The study seeks the biaxial strain in the (0001) plane at which Hg2SeS (P3m1) has a mean nearest-neighbour distance of 2.6355 Å, within 0.0020 Å. We run PET-OMat-S in UPET 0.3.1 to find it. Runs are available at -3.6, -2.4, -1.2 and 0 % and at no other setting.

At -1.2 %, the first calculation yields 2.6256 Å. It is known that stretching a crystal usually moves its atoms apart. As the present result is too low, the search continues with 0 % and finds 2.6367 Å. This is within the tolerance, so the search ends. Interpolating between the runs, we expect exactly 2.6355 Å at about -0.13 %.